## Which of the crystals that contain arsenic comes closest to a target band gap

Among 10 crystals that contain arsenic, which one reaches a band gap of 2.51 eV, within 0.10 eV? Candidates are calculated one by one with PBEsol in GPAW. Before these runs, all structures were relaxed with PBE.

Below is the mean atomic mass of each candidate, which is known in advance.

```
candidate          mean atomic mass (u)
Ba3As4P2I4 (P3m1)                 98.56
LiGaAs2O7 (C2)                    30.77
NiAs (Cmc2_1)                     66.81
GaIn4As5 (Imm2)                   90.36
Sb2AsPO8 (C2)                     39.78
GaIn2As3 (P3m1)                   87.35
BaPd2As2 (I4/mmm)                100.00
KNaSiAs2 (Ima2)                   48.00
Al2AsP (P3m1)                     39.96
Al2BAs2P (Imm2)                   40.93
```

Going by earlier results for crystals that contain arsenic, those with a higher mean atomic mass mostly have a smaller band gap. This guides which one to try.

Starting with GaIn2As3, the result is 0.00 eV. With the last result too low, LiGaAs2O7 follows (mean atomic mass 30.77 u, which is lower), and it gives 2.50 eV. With that, the search is over, since this crystal meets the target within tolerance.